The goal is a formation energy of -1.74 eV/atom, with a tolerance of 0.05 eV/atom, among 9 crystals of space group P-43m. We work through them one by one with PET-MAD-S 1.6+D3(BJ) calculations in UPET.

Earlier calculations give us the mean nearest-neighbour distance for each candidate. They are collected here:

```
candidate,mean nearest-neighbour distance (Å)
LaSc3N4,2.15
Ga3InP4,2.38
Hg4Te3Se,2.75
GaIn3P4,2.44
Ga3InSb4,2.67
Hg3PbTe4,2.88
Li3NbS4,2.36
CuAg3Br4,2.53
ZnCd3S4,2.41
```

Among crystals of space group P-43m, a larger mean nearest-neighbour distance has mostly gone with a higher formation energy in earlier results, so we can use the mean nearest-neighbour distance as a guide.

Let's begin with CuAg3Br4. Its formation energy is -0.48 eV/atom. We're over the target, so the next candidate should have a smaller mean nearest-neighbour distance. Li3NbS4 has 2.36 Å, and it comes out at -1.33 eV/atom. Too high. We go to a smaller mean nearest-neighbour distance and take LaSc3N4, whose mean nearest-neighbour distance is 2.15 Å. That gives -1.75 eV/atom. That meets the target of -1.74 eV/atom within the tolerance, so this crystal is the answer. The search took three runs.